The objective is a mean nearest-neighbour distance of 2.4723 Å for VSnSeS3 (P3m1), to within 0.0008 Å, by adjusting the shear strain between [11-20] and [1-100]. Each run is a PBE+D3(BJ) calculation in VASP 6.6.1. Only the following settings can be evaluated: 0, +1.2, +2.4 and +3.6 %.

An initial run is made at 0 % and gives 2.4880 Å. The opening run was placed at the end of the range and returned a value above the target. This leaves candidate settings on one side only. The run at +1.2 % follows and yields 2.4828 Å. A linear estimate from the last two runs places the target near +3.6 %. The run is therefore made at +3.6 %, the closest available setting, and gives 2.4728 Å. This is within the tolerance of the target, and the search ends.